Using VASP 6.6.1 with PBE+D3(BJ), candidates from 8 single layers that contain carbon are calculated one by one until one has an electron affinity of 3.49 eV within 0.10 eV.

Earlier calculations give the mean nearest-neighbour distance of each candidate:

\begin{tabular}{lr}
\hline
candidate & mean nearest-neighbour distance (Å) \\
\hline
SnC & 2.077 \\
Ge2CO2 & 1.847 \\
MnC2O6 & 1.361 \\
Ge3SnC4 & 1.905 \\
GeSn3C4 & 1.974 \\
GeC & 1.880 \\
Ti2CO2 & 1.878 \\
GeSnC2 & 1.927 \\
\hline
\end{tabular}

Among single layers that contain carbon, earlier results show that a larger mean nearest-neighbour distance mostly goes with a smaller electron affinity, and the choice follows this. With Ge2CO2 as the starting point, the result is 5.84 eV. Too high. Turning to a larger mean nearest-neighbour distance, the next candidate is GeSn3C4 (1.974 Å), which gives 3.45 eV. This is the crystal that was looked for. It meets 3.49 eV, and the search needed two runs.